Searching over the share of Pb replaced by Sn for a chosen density of LaPb3 (Cu3Au type)

At what share of Pb replaced by Sn does LaPb3 (Cu3Au type) get a density of 10.256 g/cm³, within 0.100 g/cm³? Calculations with PBE in VASP answer that. The available runs are at 0, 33.3, 66.7 and 100 %, and computing at any other setting was not possible.

At 100 %, the first calculation comes out at 7.366 g/cm³. With the first run at the end of the range already too low, the search could only move one way. Running 33.3 % gave 9.328 g/cm³.

Linearly, the last two runs point to about 2 %. I used 0 %, the nearest setting, and got 10.237 g/cm³. Close enough: the result is within tolerance, and three runs were needed in total.